### Finding a target minimum direct gap among crystals that contain aluminium

Calculations with LDA in CP2K 2026.2, one candidate at a time, should find which of 15 crystals that contain aluminium has a minimum direct gap of 2.38 eV within 0.10 eV. The crystal structures come from an earlier relaxation with PBE.

The table below lists the mean atomic mass of each candidate, which is already known:

\begin{tabular}{lr}
\hline
candidate & mean atomic mass (u) \\
\hline
LaScAl2O6 (P4/mmm) & 33.4 \\
AlGaO3 (Cm) & 28.9 \\
Al4InBN6 (P3m1) & 26.5 \\
Mg2AlGaIn2O8 (Pm) & 35.9 \\
Al3InP4 (P3m1) & 40.0 \\
AlFe2BiO6 (R3) & 44.4 \\
AlIn5P6 (Pm) & 65.6 \\
YAl3N4 (C2/m) & 28.2 \\
AlGa2P3 (P3m1) & 43.2 \\
KAlMo2O8 (P-3m1) & 32.2 \\
LaAl2SbO6 (R32) & 41.1 \\
ScAlIn2O6 (Cm) & 39.8 \\
Al5InN6 (R32) & 27.8 \\
ZnAl2O4 (spinel) & 26.2 \\
AlGaIn2O6 (Cm) & 42.2 \\
\hline
\end{tabular}

The choice follows a trend from earlier results for crystals that contain aluminium: those with a higher mean atomic mass mostly have a smaller minimum direct gap.

For Mg2AlGaIn2O8, the first candidate, the calculated minimum direct gap is 2.09 eV. This is too low, so the next candidate has a lower mean atomic mass: KAlMo2O8, with 32.2 u. It gives 3.81 eV. Joining the last two results by a straight line, we expect the target at a mean atomic mass of about 35.3 u. LaScAl2O6, at 33.4 u, lies nearest and gives 2.40 eV. The crystal thus fulfils the condition, and the search ends after three runs.